The goal is the biaxial strain in the (100) plane that brings the mean nearest-neighbour distance of Li2TaNbO6 (C2) to 1.9838 Å, with a tolerance of 0.0005 Å. The runs use r2SCAN in VASP 6.6.1. Our setup supports runs at -1, 0, +1 and +2 % only.

At 0 %, the first calculation yields 1.9807 Å.
This is too low, and one run does not show which way to move, so the second run goes to +1 %. It gives 1.9760 Å.
The last two runs, joined by a straight line, point to roughly -0.7 %. At -1 %, the nearest available setting, the result is 1.9835 Å.
This value falls within the tolerance, and the search concludes.